## Finding the pressure that gives C (diamond) a chosen change in volume per atom

We want the change in volume per atom of C (diamond) to come to -1.4 %, give or take 0.1 %, by changing the pressure. Each run is a calculation with GFN1-xTB in tblite. Only the following settings are available for runs: 2, 4, 6 and 8 GPa.

A first calculation at 4 GPa yields -0.7 %. We are above the target and do not yet know in which direction the value falls, so a second run is made at 2 GPa. It yields -0.4 %. A straight line through the last two runs reaches the target at about 8.7 GPa. The nearest available setting is 8 GPa, which gives -1.5 %. This result is close enough to the target of -1.4 %, and we stop here after three runs.

Here is the full list of runs from this exercise, kept in the order of calculation.

```
pressure (GPa)  change in volume (%)
4                               -0.7
2                               -0.4
8                               -1.5
```